Among 11 crystals of two elements, we search for one with a minimum direct gap of 0.626 eV within 0.100 eV, calculating each candidate separately with LDA in SIESTA. Earlier calculations give the following values of formation energy for the candidates.

```
candidate  structure  formation energy (eV/atom)
Mg2C3           C2/m                       0.273
Na2O          rutile                      -1.411
SrSe       rock salt                      -2.260
Sn2O3           Cmcm                      -1.655
SiSn           P-6m2                       0.131
SiGe           P-6m2                       0.021
BN              Fmm2                      -1.713
GaS              R3m                      -0.780
Li2S        P6_3/mmc                      -1.300
CdS        NiAs type                      -0.607
SiO2          C222_1                      -2.988
```

The next candidate was chosen using a trend from earlier results for crystals of two elements: a higher formation energy mostly goes with a smaller minimum direct gap.

We start with SiO2, which gives a minimum direct gap of 5.711 eV. Since the value is too high, the next candidate is SiSn, with a higher formation energy of 0.131 eV/atom. Its result is 0.241 eV. A straight line through the last two results suggests a formation energy near -0.089 eV/atom. Of those remaining, SiGe (0.021 eV/atom) is closest, and it gives 0.643 eV. This is within the tolerance, and the search ended after three runs with this crystal.